## Search for a given ionisation energy in films with (100) faces

Aim: among 11 films with (100) faces, find one with an ionisation energy of 5.9 eV, within 0.1 eV. Candidates are calculated one by one with PBEsol in VASP. Each candidate's band gap, taken from earlier calculations:

<table>
<tr><th>candidate</th><th>crystal structure</th><th>film</th><th>band gap (eV)</th></tr>
<tr><td>ZrHfO4(100)</td><td>Pmmn</td><td>7.2 Å</td><td>3.53</td></tr>
<tr><td>MgSiO3(100)</td><td>Pnma</td><td>4.9 Å</td><td>3.33</td></tr>
<tr><td>Ag2S(100)</td><td>Cmcm</td><td>4.7 Å</td><td>2.06</td></tr>
<tr><td>HfGeO4(100)</td><td>Cmmm</td><td>9.7 Å</td><td>0.67</td></tr>
<tr><td>SiGe5(100)</td><td>Imm2</td><td>4.0 Å, H-capped</td><td>1.90</td></tr>
<tr><td>CoSbS(100)</td><td>Pmn2_1</td><td>3.6 Å</td><td>0.22</td></tr>
<tr><td>TaAlO4(100)</td><td>C2/m</td><td>17.4 Å</td><td>3.70</td></tr>
<tr><td>Al2BAsP2(100)</td><td>Imm2</td><td>7.3 Å</td><td>0.88</td></tr>
<tr><td>LiCuBr2(100)</td><td>Pmn2_1</td><td>8.0 Å</td><td>2.09</td></tr>
<tr><td>Ga2InSb3(100)</td><td>I-4m2</td><td>8.9 Å</td><td>0.46</td></tr>
<tr><td>KMnCuS2(100)</td><td>I-4m2</td><td>7.8 Å</td><td>0.27</td></tr>
</table>

For films with (100) faces, earlier results suggest that the ionisation energy is mostly higher where the band gap is larger, so the choice follows the band gap.

Ga2InSb3(100) comes first. Its ionisation energy is 4.5 eV. Since the result falls short of the target, the next candidate is chosen with a larger band gap. This is SiGe5(100), with a band gap of 1.90 eV, and its calculation yields 4.9 eV. To go up, the next choice is MgSiO3(100), whose band gap of 3.33 eV is larger. It gives 6.0 eV. That matches the target of 5.9 eV, so this is the crystal sought, found after three runs.